**Finding the strain along [100] under uniaxial stress that gives AlGaIn2O6 (Cm) a chosen uniaxial stress**

We want to know at which strain along [100] under uniaxial stress the uniaxial stress of AlGaIn2O6 (Cm) reaches 2.079 GPa, within 0.200 GPa. We answer this with PBE calculations in VASP 6.6.1. Runs are available at -2.4, -1.2, +1.2 and +2.4 % and at no other settings.

A first calculation at -1.2 % returns -1.143 GPa. The value obtained so far is too low. Since more stretching needs more tensile stress, the next run uses +1.2 %, which gives 1.107 GPa. Drawing a straight line through the last two points puts the target near +2.2 %. We run the closest available setting, +2.4 %, and obtain 2.129 GPa. The result is close enough to the target of 2.079 GPa, and no further runs are needed.